Among 10 crystals that contain iron, one was sought with a volume per atom of 11.32 Å³, within 0.10 Å³. The PBEsol calculations, run in VASP 6.6.1, took one candidate at a time. For each candidate, the mean atomic mass was known beforehand:

| candidate | structure | mean atomic mass (u) |
|---|---|---|
| ScMnFeBiO6 | R3 | 46.1 |
| FeAsS | P2_1/c | 54.3 |
| MnFeRh2 | P4/mmm | 79.2 |
| MnFeTe2 | P-3m1 | 91.5 |
| Fe4Ni5Pt | P2/m | 71.2 |
| MgTi4FeO8 | F-43m | 28.5 |
| Fe3Ge | P6_3/mmc | 60.0 |
| Fe3Ni | C2/m | 56.6 |
| Fe2P | antifluorite | 47.6 |
| Fe2N2O7 | C2/m | 22.9 |

The choice of candidates drew on a pattern seen earlier in crystals that contain iron: where the mean atomic mass was higher, the volume per atom was mostly larger as well. The calculation for FeAsS, the first candidate, gave 13.88 Å³. The value was too high, pointing to a lower mean atomic mass. The next candidate, Fe2N2O7 with 22.9 u, gave 9.02 Å³. Too low, and the search moved to a higher mean atomic mass, choosing ScMnFeBiO6 (46.1 u), which gave 10.95 Å³. Fitting a straight line to the two latest results gave a mean atomic mass of about 50.5 u. The nearest remaining candidate, Fe2P with 47.6 u, yielded 11.42 Å³. That was close enough to 11.32 Å³, so this crystal was the one the search had been looking for. It took four runs.